### The Debye temperature of crystals that contain zinc and a search for a set value

We look for a crystal among 13 crystals that contain zinc with a Debye temperature of 266 K. A result within 10 K counts. Each candidate is calculated on its own with MACE-MPA-0 in MACE. Below is the known mean atomic mass for each candidate.

```
candidate           mean atomic mass (u)
ZnCuGe2O6 (R3)                      37.0
ZnCo3C (Pm-3m)                      50.8
Zn2CdTe2S (Cm)                      88.4
MgZn3F8 (Immm)                      31.0
ScZn5 (P6/mmm)                      62.0
MgZn2O3 (P6_3mc)                    33.8
Li4Zn4AsP3 (P-43m)                  38.1
ZnTl2SnS4 (C2/m)                    90.1
Zn3Ni12Ge (Im-3m)                   60.8
Mg2Zn2SeS3 (P3m1)                   44.3
VZn3 (Cu3Au type)                   61.8
Mg2ZnCdSe4 (I-42m)                  67.8
Mg2Zn3CdO6 (P31m)                   37.8
```

For crystals that contain zinc, earlier results show that the mean atomic mass and the Debye temperature mostly move in opposite ways. So a higher mean atomic mass points to a lower Debye temperature. I chose candidates with this in mind.

First we calculate MgZn3F8. It gives 450 K. Since the result is too high, we look for a higher mean atomic mass. ScZn5 has 62.0 u. Its result is 374 K. The result is above the target. The next candidate should have a higher mean atomic mass. We choose Zn2CdTe2S, at 88.4 u. It gives 212 K. The result is below the target. The next candidate should have a lower mean atomic mass. We choose Mg2ZnCdSe4, at 67.8 u. It gives 231 K. The closest result was Mg2ZnCdSe4's, at 231 K. It is still outside the range where the wanted crystal should be. That range is 62.0 u to 67.8 u for the mean atomic mass, based on the results so far and the search rule. No untried candidate falls inside it, so the search ends here.